We look for the share of Te replaced by O that brings the volume per atom of ZnTe (zinc blende) to 27.38 Å³, allowing a deviation of 0.80 Å³. The runs are PBEsol calculations carried out in GPAW. Calculations are available only at 0, 25, 75 and 100 %, so the answer has to be chosen from among these settings.

A first calculation at 25 % yields 22.92 Å³. This is too low, and with a single run it is not clear which way to go, so a second run is made at 0 %. It gives 27.81 Å³. The result agrees with 27.38 Å³ to within the tolerance, and no further runs are needed. By interpolation between the runs, the exact target of 27.38 Å³ corresponds to about 2.2 %.